Screening crystals that contain carbon by bulk modulus

Among 14 crystals that contain carbon, I looked for one with a bulk modulus of 188 GPa to within 10 GPa, running MACE-MPA-0 in MACE on one candidate after the other.

The table lists the formation energy for each candidate, as obtained in earlier calculations.

\begin{tabular}{lrr}
\hline
candidate & structure & formation energy (eV/atom) \\
\hline
TaVBe2C2 & P-6m2 & -0.2927 \\
Si6GeSnC4 & P1 & 0.2154 \\
Fe4Si3C & R3 & -0.1522 \\
Ti5CN4 & I4/m & -1.6381 \\
Mn3Zn2Cr3C2 & P4mm & -0.0113 \\
Ti3Nb2C2N3 & Imm2 & -1.1974 \\
MgSiSeC & R3m & 0.1138 \\
TaSi8SnC10 & Pm & -0.0466 \\
NbVC & P3m1 & -0.4719 \\
VWC2 & P-3m1 & -0.1668 \\
Hf2TaC3 & I4/mmm & -0.9256 \\
CaCd2C3N6 & C2/m & -0.3417 \\
Zr4AlC3 & P6\_3/mmc & -0.7961 \\
Ti3TaC4 & Pm-3m & -0.8639 \\
\hline
\end{tabular}

The choice follows a trend seen in earlier results for crystals that contain carbon: those with a higher formation energy mostly have a lower bulk modulus. The search begins with Si6GeSnC4, which gives 130 GPa. To bring the value up, the next candidate has a lower formation energy: TaSi8SnC10 (−0.0466 eV/atom). The result is 189 GPa. This is close enough to 188 GPa, and the search ends here after two runs.